Finding the share of Ca replaced by Zn that gives CaO (rock salt) a chosen Debye temperature

The aim is to find the share of Ca replaced by Zn at which CaO (rock salt) has a Debye temperature of 500 K, within 9 K. The runs were made with PBEsol in Quantum ESPRESSO 7.5. The choice is limited to 0, 25, 75 and 100 %, since these are the only settings at which runs can be made.

Starting at 0 %, the calculation gives 668 K. The first run used a setting at one end of the available range, and its result was too high. Only settings on one side of it remain, so the next run uses 25 %, which gives 625 K.

A linear estimate from the last two results places the target near 98 %, so the next run is at 100 %, the closest setting. It gives 496 K. This is within the tolerance of the target, so the search ends after three runs.